Screening crystals that contain silicon for a specified net spin moment per atom

One candidate at a time, the net spin moment per atom of 10 crystals that contain silicon is calculated with LAK in VASP until one comes to 0.782 μB, within 0.040 μB. All calculations start from structures previously relaxed with PBEsol. From earlier calculations, the density of states near the Fermi level values are as follows.

| candidate | DOS within 0.2 eV of the Fermi level (states/eV per atom) |
|---|---|
| Fe2Si (P6_3/mmc) | 0.7 |
| MnCr3Si4 (R3) | 0.5 |
| Co3RuSi4 (R3) | 0.3 |
| NbMnSi (P-62m) | 0.7 |
| NbCrSiC (R3m) | 0.4 |
| MnRu2Si (Heusler) | 0.5 |
| FeNi2Si (Heusler) | 0.5 |
| MnFe2Si (Heusler) | 0.9 |
| YMn2Si2 (I4/mmm) | 0.5 |
| NdMn2Si2 (I4/mmm) | 0.6 |

Trend from earlier results, limited to crystals that contain silicon: higher density of states near the Fermi level, mostly larger net spin moment per atom. Candidates are picked accordingly.

Starting with NbCrSiC gives a net spin moment per atom of 0.513 μB.

The value is below the target, so MnCr3Si4 comes next. Its density of states near the Fermi level, 0.5 states/eV per atom, is higher, and its result is 0.785 μB.

The target value 0.782 μB is met by this crystal, and the search stops.